## Looking through crystals that contain fluorine for a suitable minimum direct gap

The question here is which of 12 crystals that contain fluorine has a minimum direct gap of 5.711 eV, within 0.200 eV. The minimum direct gap is calculated one candidate at a time with LDA in GPAW. Before these calculations, the crystal structures were relaxed with PBEsol, which is another method. The mean atomic mass of each candidate is already known and is listed in the table below.

```
candidate     structure  mean atomic mass (u)
K2GeF6            P-3m1                    29
Cs2SnF6           P-3m1                    55
BaCuSeF          P4/nmm                    75
BaHF       half-Heusler                    52
K2MgF4           I4/mmm                    25
BaCuSF           P4/nmm                    63
AgHF2              R-3m                    37
BeF2             P3_121                    16
MgF2             P3_121                    21
BaCuTeF          P4/nmm                    87
RbMg2TlF6        P4/mmm                    45
SrClF            P4/nmm                    47
```

Among crystals that contain fluorine, the minimum direct gap has mostly been found to decrease as the mean atomic mass becomes higher in earlier results, so this helped decide which candidate to try next.

Starting with BaCuTeF, the minimum direct gap comes out as 0.851 eV. This is too low, so the next candidate has a lower mean atomic mass: RbMg2TlF6, with 45 u. It gives 4.601 eV. The value is too low. The next choice is therefore AgHF2, which has a lower mean atomic mass of 37 u, and its result is 1.227 eV. The result for AgHF2 moved away from the target, against the rule of thumb, so the mean atomic mass is not all that counts. The search goes on from here. Since the result is below the target, a crystal with a lower mean atomic mass is chosen next. This is BeF2, whose mean atomic mass is 16 u, and it gives 8.139 eV. Since the result is above the target, a crystal with a higher mean atomic mass is chosen next. This is K2GeF6, whose mean atomic mass is 29 u, and it gives 5.887 eV. This is within the tolerance of the target, so this crystal is the one that was looked for.